Al2SbAs (R3m): biaxial strain in the (11-20) plane required for a target density

The biaxial strain in the (11-20) plane is sought at which Al2SbAs (R3m) has a density of 4.07 g/cm³, within 0.01 g/cm³, using calculations with PET-OMAD-S in UPET. No settings other than -1, 0, +1 and +2 % were accessible to the calculations.

The initial run at 0 % yields 4.01 g/cm³.

The value so far is too low. Since stretching a crystal usually lowers its density, the next setting is -1 %, which gives 4.07 g/cm³.

This is close enough to the target, and two runs suffice.